The task was to determine the share of Ge replaced by Si that brings the formation energy of Ge2CSO (Cc) to -0.6262 eV/atom within 0.0300 eV/atom. I used PBE in GPAW 26.7.0 for this. Runs are possible only at the following settings: 0, 25, 50, 75 and 100 %.

A first run at 50 % gave a value of -0.4657 eV/atom. Since the value was too high and the direction was not yet known, I made a second run at 75 %, obtaining -0.6333 eV/atom.

As this is within the tolerance, no further runs were needed. The search took two runs in total. If one interpolates between the runs, a value of exactly -0.6262 eV/atom corresponds to about 73.9 %.